For CdNiPt2 (C2/m), we look for the biaxial strain in the (010) plane that brings the density to 15.235 g/cm³, within 0.010 g/cm³. Each run uses PBE in SIESTA 5.4.2. The runs are limited to -0.5, 0, +0.5 and +1 %, and nothing in between.

We start at 0 % and get 15.172 g/cm³. Right now we are too low. Here the physics helps: stretching a crystal usually lowers its density. That points us to -0.5 %, which gives 15.235 g/cm³. That is within the tolerance, so we stop here after two runs.